Looking for the pressure that gives Al2Au (antifluorite) a volume per atom of 17.225 Å³ (within 0.070 Å³). Using MACE-MPA-0 in MACE. Settings are limited to 0, 2.5, 5, 7.5 and 10 GPa. Other values cannot be run.

First calculation at 5 GPa gives 17.800 Å³. The result is too high. From physics, pressure lowers the volume per atom. So the search goes to 7.5 GPa. It gives 17.493 Å³.

From a straight line through the last two results: about 9.7 GPa. Nearest setting, 10 GPa, gives 17.218 Å³. This meets the target of 17.225 Å³. Done after three runs.